# Choosing the biaxial strain in the (001) plane for a set strain normal to the plane in ZnCdTeSe (Pm)

The question is which biaxial strain in the (001) plane brings the strain normal to the plane of ZnCdTeSe (Pm) to -1.2 % within 0.2 %. It is answered by runs with PBE in VASP. The available settings are limited to -2, -1, +1 and +2 %.

A first calculation at +1 % yields -0.9 %.

So far the value is too high. It is known that a crystal that is stretched in a plane usually gets thinner across it. This points to +2 % as the next setting. The result is -1.7 %.

The results for +1 % and +2 % lie on either side of -1.2 %. These are neighbouring settings. Neither falls within the tolerance. The closer result comes from +1 %: -0.9 %. A straight line between them would reach -1.2 % near +1.4 %.